Searching among crystals of space group Cc for a chosen density

We want to find, among 11 crystals of space group Cc, one whose density is 4.7 g/cm³ to within 0.1 g/cm³. Each candidate is calculated in turn with PET-OMat-S in UPET 0.3.1.

The following table gives the known mean atomic mass for every candidate.

```
candidate  mean atomic mass (u)
SiC3                       16.0
In2Se3                     93.3
AlInAsP                    61.9
Ga2Te3                    104.4
CdPbAsP                   106.4
Al2Se3                     58.2
Nb3AsP2                    69.3
Ga3AlAs4                   67.0
Ga2Se3                     75.3
In2SbAs                   106.6
Na3BSe2S                   38.5
```

In earlier results for crystals of space group Cc, the mean atomic mass and the density mostly rise together, those with a higher mean atomic mass having a higher density. We follow this trend in choosing. Starting with AlInAsP, we obtain 4.2 g/cm³. Since the result is too low, we move to Ga2Se3, whose mean atomic mass of 75.3 u is higher. Its result is 4.8 g/cm³. This is the crystal we wanted, and the search ended after two runs.